## Searching films with (100) faces for a wanted ionisation energy

To find which of 13 films with (100) faces has an ionisation energy of 7.4 eV within 0.1 eV, we run PBEsol calculations in GPAW, one candidate at a time. For reference, the following table lists the mean nearest-neighbour distance of each candidate, taken from earlier calculations.

```
candidate,crystal structure,film,mean nearest-neighbour distance (Å)
MgCd2S3(100),Pmn2_1,8.2 Å,2.431
ZrTiO4(100),Pmn2_1,7.8 Å,1.851
SrCaTi2O6(100),I-42m,5.4 Å,1.948
K3AuGe4(100),Pmmn,13.1 Å,2.787
Cd3SeS2(100),Imm2,8.4 Å,2.488
BaHfTe3(100),Pnma,8.0 Å,2.879
RbLiSe(100),P4/nmm,11.4 Å,2.805
Ga4InAs5(100),I-4,13.7 Å,2.504
Cd2SeS(100),Pmn2_1,4.2 Å,2.476
ZrGeO4(100),I-4m2,5.7 Å,1.865
Cd3Te2Se(100),Imm2,9.0 Å,2.653
AlIn2P3(100),I-4m2,4.1 Å,2.400
Rb2CdCl4(100),I4/mmm,7.8 Å,2.745
```

Earlier results for films with (100) faces show that those with a larger mean nearest-neighbour distance mostly have a lower ionisation energy, which helps guide the choice here.

1. We begin with ZrGeO4(100), whose ionisation energy comes out as 6.4 eV.
2. Too low, so a smaller mean nearest-neighbour distance is called for. The next choice is ZrTiO4(100), at 1.851 Å, and it yields 7.4 eV.

This is the crystal we were looking for, so the search stops here.